Our aim is to find the biaxial strain in the (0001) plane at which V2GaC (P6_3/mmc) has a mean nearest-neighbour distance of 2.1856 Å, within 0.0010 Å. To this end we carry out a series of r2SCAN calculations in VASP. Here the choice is limited: a run can be performed at -1, 0, +1 and +2 %, and at no other setting.

We begin at 0 %, where the calculation yields 2.1825 Å. So far the result is too low. Physics tells us that stretching a crystal usually moves its atoms apart, and following that hint we move to +1 %, where the value comes out at 2.1881 Å. Between the neighbouring settings 0 % and +1 % the result passes through the target of 2.1856 Å, but neither of them lands within the tolerance. The best we can offer is +1 %, at 2.1881 Å. A straight line through the two results suggests that the target corresponds to roughly +0.6 %.